This search looks for the share of C replaced by B giving Si2C3 (I-4m2) a distance to the site's neighbours of 1.93 Å, with a tolerance of 0.01 Å. Each run is a PBE calculation in VASP 6.6.1. Runs can only be done at 0, 3.33, 8.33 and 16.67 %. Nothing in between is available.

At 16.67 % the calculation returns 2.01 Å.

Value too high on the first run, at the limit of the range. With only one side left to try, 8.33 % is the obvious next step. It returns 1.93 Å.

Inside the tolerance, so no further runs are needed. Two runs in all.